## Setting the mean nearest-neighbour distance of SnO2 (Fd-3m) by adjusting the shear strain between [110] and [001]

Which shear strain between [110] and [001] brings the mean nearest-neighbour distance of SnO2 (Fd-3m) to 2.050 Å, within 0.001 Å? Rigid-ion Morse calculations in LAMMPS give the answer. Calculations can be done at 0, +1.5, +3 and +4.5 % and at no other settings.

The search starts at 0 %, which gives 2.060 Å. Because the first run already sits at the end of the available range and its result is too high, the search continues on the one remaining side with +1.5 %, which yields 2.057 Å.

A straight line through the last two runs reaches the target at about +5.0 %. The nearest available setting, +4.5 %, gives 2.051 Å. With this result inside the tolerance, the search is complete.

The runs described above are listed below in the order they were made.

| strain (%) | mean nearest-neighbour distance (Å) |
|---|---|
| 0 | 2.060 |
| 1.5 | 2.057 |
| 4.5 | 2.051 |